Finding the share of S replaced by Se that gives SrS (rock salt) a target electronic permittivity

At which share of S replaced by Se does the electronic permittivity of SrS (rock salt) reach 5.06, within 0.03? Calculations with PBE in VASP 6.6.1 answer this. Calculations are available only at the following settings: 0, 25, 50, 75 and 100 %.

Starting at 25 %, the run gives 4.78.

Since the result is too low and one run cannot tell the direction, a second run follows at 50 %. It gives 4.92.

The linear estimate from the last two runs is about 75 %. We take 75 %, the nearest setting available, and obtain 5.05.

The search is complete, since the result now meets the target of 5.06 within the tolerance. It used three runs.